**Tuning the lattice parameter c of TaVO5 (Pm) by pressure**

At which pressure does the lattice parameter c of TaVO5 (Pm) reach 6.2937 Å, within 0.0100 Å? I answer this question with calculations using PBE in Quantum ESPRESSO. The available data are limited to the settings 0, 1.5, 3, 4.5 and 6 GPa.

I started the search at 0 GPa, where the value comes out as 6.5093 Å. The value so far is too high. Since pressure usually shortens the lattice parameters, I move to 3 GPa, which gives 6.3534 Å. From the last two runs, a linear estimate puts the target at roughly 4.1 GPa. At 4.5 GPa, the nearest available setting, the result is 6.2899 Å. This lies within the tolerance of the target, so I end the search here, after three runs.